It is to be found which of 16 crystals that contain yttrium reaches an effective electron mass of 1.21 mₑ to within 0.06 mₑ. For this, PBE calculations in CP2K are run on one candidate at a time. The crystal structures had been relaxed with PBEsol before these calculations were made.

The following table lists the band gap of the candidates, taken from earlier calculations.

| candidate | structure | band gap (eV) |
|---|---|---|
| Y3AlCdS7 | P6_3 | 2.2 |
| YTaO4 | P2/c | 4.1 |
| Y3CuTeSeS3 | P-6 | 1.6 |
| YGaN2 | P3m1 | 1.0 |
| YAlGa2N4 | Pm | 1.3 |
| YSc2AlN4 | Pm | 1.6 |
| YScAlN3 | Cm | 0.5 |
| LaYGe2O7 | C2 | 4.0 |
| YScO3 | P-3m1 | 3.6 |
| Y3ScO6 | P3m1 | 3.7 |
| La2YScO6 | P2_1/c | 4.5 |
| Y2Si2O7 | C2/m | 5.0 |
| SrY2B2O7 | R32 | 4.0 |
| YInN2 | C2/m | 0.6 |
| YSc2AlGaN5 | Cm | 0.9 |
| YSc3O6 | R3 | 4.3 |

For crystals that contain yttrium, it is known from earlier results that a larger band gap mostly goes with a larger effective electron mass. Candidates are chosen with this in mind.

A first calculation was made for Y3CuTeSeS3, giving 0.98 mₑ. Since the result was too low, Y3AlCdS7 was chosen next for its larger band gap of 2.2 eV. A value of 0.56 mₑ was obtained. The result for Y3AlCdS7 moved away from the target, against the rule of thumb, so the band gap is evidently not all that counts. The search was continued. To bring the result up, a candidate with a larger band gap is needed. The next calculation is for YTaO4, with a band gap of 4.1 eV, and gives 1.72 mₑ. A linear estimate from the last two results places the target near a band gap of 3.3 eV. The closest remaining candidate is YScO3, at 3.6 eV, for which 1.04 mₑ was obtained. A straight line through the last two results puts the target at a band gap of about 3.7 eV. Of the remaining candidates, Y3ScO6 comes nearest (3.7 eV), and it gave 1.22 mₑ. The target of 1.21 mₑ is met by this crystal, so the search is ended here.